The task is to find which of 10 crystals of four elements has a formation energy of −1.92 eV/atom, within 0.10 eV/atom. Single-candidate runs with LDA in VASP are used.

Earlier calculations give the following values of the mean nearest-neighbour distance for the candidates.

| candidate | structure | mean nearest-neighbour distance (Å) |
|---|---|---|
| SrFe2PbO6 | P4/mmm | 2.035 |
| SrCaTi2O6 | Fm-3m | 2.077 |
| NiPd2IrSi4 | Pm | 2.355 |
| Nb4WCN4 | P3m1 | 2.187 |
| NaSrTa2O6 | Cmmm | 2.108 |
| Ni2PdPtO4 | C2/m | 1.917 |
| ZrGe2SnO6 | P4/mmm | 2.167 |
| Cu2ZnSnSe4 | I-4 | 2.397 |
| Zn5CdTe3Se3 | Cm | 2.480 |
| SrNb2SnO6 | P4/mmm | 2.160 |

Earlier results for crystals of four elements show that those with a larger mean nearest-neighbour distance mostly have a higher formation energy. This guides the choice of candidates.

Starting with SrNb2SnO6 gives −2.78 eV/atom. Too low. Moving to a larger mean nearest-neighbour distance, NiPd2IrSi4 (2.355 Å) is calculated next and gives −0.66 eV/atom. Linear estimate from the last two points: target at a mean nearest-neighbour distance of about 2.239 Å. Closest remaining candidate: Nb4WCN4, at 2.187 Å. Result: −1.09 eV/atom. The value is above the target. The next candidate, ZrGe2SnO6, has a smaller mean nearest-neighbour distance (2.167 Å) and gives −1.87 eV/atom. This is within the tolerance of the target, so this crystal is the one sought.